The search covers 13 crystals that contain aluminium. The target is a band gap of 3.065 eV with a tolerance of 0.200 eV, and each candidate is calculated singly with HSE06@PBE in GPAW. Before these calculations, all structures had been relaxed with PBEsol.

The mean atomic mass is already known for every candidate. The table below lists it.

```
candidate           mean atomic mass (u)
TaAlO4 (P2_1)                         45
Al3BSb4 (P-4m2)                       72
Al4AsP3 (I-42m)                       34
AlInB2N4 (P3m1)                       27
Al2SbP (Ima2)                         52
Y3Al2InN6 (P3m1)                      43
Al3In2AsP4 (Imm2)                     51
AlGa2In2As5 (Imm2)                    77
KAlF4 (P4/mbm)                        24
KZr2AlO6 (P4/mmm)                     34
Al2GaInN4 (P-42m)                     37
AlBN2 (C2)                            16
Al2Ga2Sb3As (Fmm2)                    79
```

Earlier work on crystals that contain aluminium links the mean atomic mass to the band gap inversely. Where the mean atomic mass is higher, the band gap mostly falls. This guides the selection. The search starts with Al3In2AsP4, which gives 2.151 eV. The result is below the target. Moving to a lower mean atomic mass leads to Y3Al2InN6, whose mean atomic mass is 43 u. The calculation gives 2.398 eV. Drawing a straight line through the two latest results gives a mean atomic mass of roughly 21 u. Among those left, KAlF4 lies nearest, at 24 u. It yields 9.456 eV. The value exceeds the target, so the search moves to a higher mean atomic mass. The next candidate, Al2GaInN4, has 37 u. It yields 3.104 eV. This is the crystal that was looked for. No further candidate needs to be examined.